The search is for one of 10 crystals that contain sulfur with a minimum direct gap of 0.29 eV, give or take 0.06 eV. Each candidate is calculated in turn with PBE+D3 in VASP 6.6.1. The table below gives the mean atomic mass, which is known for all candidates:

```
candidate,structure,mean atomic mass (u)
Al4TeSe2S,P3m1,53.19
Na2S,antifluorite,26.01
Be3CdSeS3,R3m,39.32
In4TeSeS2,P3m1,91.25
Mg3Cd3Se5S,P3m1,69.76
LiSbS2,R-3m,48.21
Rb2S,P6_3/mmc,67.67
Ga4TeSe2S,P3m1,74.56
Mg3ZnS4,Cmmm,33.32
AgGaS2,I-42d,60.43
```

The choice is guided by a pattern seen earlier in crystals that contain sulfur. Those whose mean atomic mass is higher mostly have a smaller minimum direct gap.

1. First up is Ga4TeSe2S, and its minimum direct gap is 0.60 eV.
2. That is too high, so the next pick has a higher mean atomic mass: In4TeSeS2, at 91.25 u. It gives 0.26 eV.

So this is the crystal we set out to find, and it took two runs to get there.